At what pressure does the mean nearest-neighbour distance of SrTi2PbO6 (P4/mmm) come to 2.129 Å, give or take 0.001 Å? This search answers the question with PET-OMat-S calculations run in UPET 0.3.1. Runs are available at 0, 2, 4 and 6 GPa and at no other settings.

A first calculation at 0 GPa returns 2.137 Å.

The value obtained so far is too high. Since pressure usually brings the atoms closer together, the next run uses 4 GPa, which gives 2.121 Å.

The linear estimate from the last two runs is about 2.0 GPa. The nearest setting we can use is 2 GPa, and it gives 2.129 Å.

This is within the tolerance, so the search is complete.